Matching a required elastic constant C12 within a set of crystals that contain hafnium

One candidate at a time, SevenNet-0+D3(BJ) calculations in SevenNet give the elastic constant C12 of 9 crystals that contain hafnium, until one reaches 41 GPa within 5 GPa.

Earlier calculations give the mean nearest-neighbour distance of each candidate, listed below.

| candidate | structure | mean nearest-neighbour distance (Å) |
|---|---|---|
| Ba3ZrHf2O9 | P-3m1 | 2.265 |
| HfSe2 | CdI2 type | 2.670 |
| HfCdO3 | R3c | 2.094 |
| ZrHfS4 | I-4m2 | 2.522 |
| BaHfS3 | cubic perovskite | 2.688 |
| HfSeS | P3m1 | 2.580 |
| Y4Zr3HfO14 | R-3m | 2.137 |
| Mg2HfSiO6 | R3 | 1.887 |
| ZrHfSe4 | I-4m2 | 2.647 |

In crystals that contain hafnium, the elastic constant C12 is mostly lower when the mean nearest-neighbour distance is larger, as earlier results show. The search uses this trend to pick candidates. For HfCdO3, the first candidate, the result is 148 GPa. With the value too high, BaHfS3 follows, with a larger mean nearest-neighbour distance of 2.688 Å. It yields 38 GPa. That is within the tolerance, which ends the search with this crystal.